The search determines the pressure at which the lattice parameter c of SiGeSnS6 (Cc) reaches 6.037 Å to within 0.010 Å, using PET-OMat-S calculations in UPET. Results are available solely for 0, 1, 2 and 3 GPa.

The search starts at 3 GPa, with 5.787 Å. The result is too low, and because pressure usually shortens the lattice parameters, the correction points toward 1 GPa. The run there gives 5.919 Å.

By a straight line through the two latest runs, the target lies at about -0.8 GPa, so 0 GPa is next, giving 6.037 Å. The target of 6.037 Å is thus met within the tolerance.